# A search by electron affinity among films with (110) faces

This search goes through 10 films with (110) faces to find an electron affinity of 4.48 eV, within 0.10 eV. We calculate the electron affinity with PBE in GPAW for one crystal at a time. PBEsol provides the relaxed crystal structures that these calculations start from. Earlier calculations give the band gap of each candidate, as the following table lists.

```
candidate      crystal structure                     film  band gap (eV)
ZrSiO4(110)             I4_1/amd                    9.4 Å          4.300
CdSnAs2(110)               I-42d                    6.5 Å          0.276
NaCl(110)              rock salt                    9.9 Å          4.318
Ga5As2P3(110)                  –  10 Å, As at the surface          0.856
Li2GeO3(110)              Cmc2_1                   14.3 Å          3.507
MgCdS2(110)               P4/mmm                   15.9 Å          0.322
NaC(110)                I4_1/acd                   11.8 Å          3.210
Si3Ge(110)                Pmn2_1         10.4 Å, H-capped          1.355
ZnSnP2(110)                I-42d                    4.0 Å          1.193
AlCuTe2(110)               I-42d                    4.2 Å          1.819
```

To choose among the candidates, the search uses what earlier results show for films with (110) faces, namely that a larger band gap mostly comes with a smaller electron affinity. A first calculation for ZnSnP2(110) yields 4.13 eV. The value falls short, so the search moves to a smaller band gap. Ga5As2P3(110), at 0.856 eV, returns 4.09 eV. Ga5As2P3(110) does not follow the rule of thumb: its result lies further from the target, so more than the band gap matters. Since the value is too low, we choose CdSnAs2(110), with a smaller band gap of 0.276 eV. The calculation gives 4.66 eV. From a straight line through the last two results, the target corresponds to a band gap of about 0.459 eV. Of the crystals left, MgCdS2(110) (0.322 eV) fits best and returns 4.48 eV. So the search ends here, with the crystal it looks for.